### Finding the share of Se replaced by Te that gives In2Cu2Se3S (C2) the formation energy we want

So, for In2Cu2Se3S (C2): which share of Se replaced by Te brings its formation energy to -0.400 eV/atom, to within 0.007 eV/atom? We'll work it out with PBE, using VASP. The runs are limited to 0, 33.3, 66.7 and 100 %, with nothing in between.

First try: 0 %, which gives -0.451 eV/atom. Here the first run already used the outermost setting and landed too low. With only one side left to try, we take 33.3 %, and the result is -0.400 eV/atom. That's within the tolerance of the target, so we can stop here.